The lattice parameter c of InBSbAs (Pmm2) should come to 6.152 Å, within 0.010 Å. I searched for the pressure that does this, using PBEsol in VASP 6.6.1. Keep in mind that the settings are limited to 0, 1.5, 3 and 4.5 GPa.

The starting point was 0 GPa, which gave 6.361 Å. The value is too high. From physics, pressure usually shortens the lattice parameters. So the next run uses 1.5 GPa. The result is 6.306 Å. Drawing a straight line through the last two points gives about 5.7 GPa. The closest I could run was 4.5 GPa, which gave 6.077 Å. A straight line through the last two runs reaches the target at about 3.5 GPa. The nearest available setting is 3 GPa. It gave 6.149 Å. This lies within the tolerance of the target. The search took four runs.